### Minimum direct gap of SnSeS (P3m1) as a function of number of layers

Target: minimum direct gap of SnSeS (P3m1) equal to 1.19 eV (tolerance 0.02 eV). Varied: number of layers. Method: PBEsol+D3, GPAW. The data set contains runs at 1, 2, 3 and 4 layers and at no other settings.

The first run, at 4 layers, gives 0.88 eV. The search started at an end of the setting range. That run gave a value below the target, so the remaining candidates all lie on one side of it. 3 layers is next and gives 1.04 eV. The previous step was too small. Going further, to 2 layers, gives 1.18 eV. The result matches 1.19 eV within the tolerance. The search ends after three runs.